Which of the crystals of space group Pmn2_1 has the wanted minimum optical phonon frequency

The task is to find, among 10 crystals of space group Pmn2_1, a crystal with a minimum optical phonon frequency of 143 cm⁻¹. The tolerance is 3 cm⁻¹. The calculations use PET-OMat-S in UPET 0.3.1, one candidate at a time. The table below gives the bulk modulus for each candidate. These values come from earlier calculations.

| candidate | bulk modulus (GPa) |
|---|---|
| Ga4CdAu | 46.8 |
| VMo2N3 | 358.3 |
| InBAsP | 81.9 |
| TiCoGe2 | 133.2 |
| CoPdGe2 | 137.5 |
| HfGeO4 | 206.6 |
| NbMnSi2 | 167.0 |
| In2SbAs | 42.2 |
| SrHfRu2Ge2 | 68.5 |
| ZrTiGe2 | 123.3 |

We use a rule from earlier results for crystals of space group Pmn2_1. In these crystals, the minimum optical phonon frequency mostly rises with the bulk modulus. So a higher bulk modulus points to a higher minimum optical phonon frequency. The search begins with InBAsP, which gives 61 cm⁻¹. Since the result is too low, the next candidate has a higher bulk modulus. It is VMo2N3, whose bulk modulus is 358.3 GPa. The calculation gives 145 cm⁻¹. This is within the tolerance of the target. This crystal is the one we were looking for.